Using LDA in the unnamed code, the elastic constant C12 is calculated for one candidate after another, in order to find which of 13 crystals of space group P-43m reaches 176.81 GPa within 4.00 GPa. The table below lists the mean nearest-neighbour distance of each candidate, as obtained in earlier calculations.

```
candidate	mean nearest-neighbour distance (Å)
Al3BN4	1.7219
In4SbP3	2.5726
In4SbN3	2.2687
Ta4GeC3	2.1280
Al3BAs4	2.2405
Al4PN3	1.9764
Al3BP4	2.1465
In4As3P	2.5671
Si4Ge3C	2.1270
Ga4PN3	2.0126
Si3SnC4	1.9252
Ge3Sn4C	2.3921
In4PN3	2.2112
```

Among crystals of space group P-43m, the elastic constant C12 has in earlier results mostly fallen as the mean nearest-neighbour distance rises, and the search is guided accordingly.

Starting with Ge3Sn4C, the calculated elastic constant C12 is 51.37 GPa.

The value is too low. Taking Al3BN4 next, whose mean nearest-neighbour distance is 1.7219 Å and thus smaller, gives 179.47 GPa.

The result matches the target of 176.81 GPa within the tolerance, so this crystal is the one looked for, found after two runs.